Finding the biaxial strain in the (0001) plane that gives Li4Fe3NiO8 (R-3m) a chosen mean nearest-neighbour distance

The task is to find the biaxial strain in the (0001) plane at which Li4Fe3NiO8 (R-3m) has a mean nearest-neighbour distance of 1.9512 Å, to within 0.0010 Å. The calculations use PBEsol in SIESTA. Only the following settings are available for runs: -3.6, -2.4, -1.2 and 0 %.

At 0 %, the starting point, the result is 1.9645 Å. Here stretching a crystal usually moves its atoms apart. With the value so far too high, that places the next run at −1.2 %, and the result there is 1.9574 Å.

A straight line through the last two runs reaches the target at about −2.2 %. The nearest available setting is −2.4 %, which gives 1.9506 Å. We have reached the target of 1.9512 Å within the tolerance, which ends the search.

It helps to see all the runs together. The table gives them in the order in which they were done.

```
strain (%)  mean nearest-neighbour distance (Å)
0                                        1.9645
−1.2                                     1.9574
−2.4                                     1.9506
```